**Selecting among crystals that contain magnesium by band gap**

We search 10 crystals that contain magnesium for one with a band gap of 3.30 eV. A deviation of up to 0.20 eV is accepted. Each candidate is calculated in turn with r2SCAN in the unnamed plane-wave code. The mean nearest-neighbour distance of every candidate is known from earlier calculations. It is shown below.

| candidate | structure | mean nearest-neighbour distance (Å) |
|---|---|---|
| MgGeAsN | P3m1 | 2.049 |
| MgIn3 | R-3m | 3.245 |
| MgHg4S5 | I-4m2 | 2.532 |
| Mg3AlGaO6 | R3m | 1.936 |
| Li4Mg3Bi | Im-3m | 2.975 |
| Mg2ZrTi3O10 | Cm | 1.916 |
| MgZn3Sb2S | P4/mmm | 2.664 |
| MgSiO3 | Pnma | 1.834 |
| MgCdPb2As4 | I-4 | 2.651 |
| Mg2TiSnO6 | Pmm2 | 1.925 |

Among crystals that contain magnesium, a larger mean nearest-neighbour distance mostly goes with a smaller band gap. Earlier results show this. We use it to choose the next candidate. The first candidate is MgHg4S5. Its band gap comes out at 0.38 eV. The value is too low. We therefore choose a crystal with a smaller mean nearest-neighbour distance. That crystal is Mg2ZrTi3O10, with 1.916 Å. It gives 3.40 eV. This crystal meets the target within the tolerance. No further candidates are needed.